Target: a lattice parameter a of 5.0903 Å ± 0.0050 Å for ScS (rock salt), by adjusting the pressure. Calculations: PBEsol, the unnamed code. Runs are only possible at the settings 0, 2, 4 and 8 GPa.

A first run at 0 GPa yields 5.1463 Å.

Pressure usually shortens the lattice parameters. With the value so far too high, the search continues at 4 GPa, which yields 5.0889 Å.

The result lies within the tolerance, and the search ends after two runs.

The runs suggest, by interpolation, that exactly 5.0903 Å lies at about 3.90 GPa.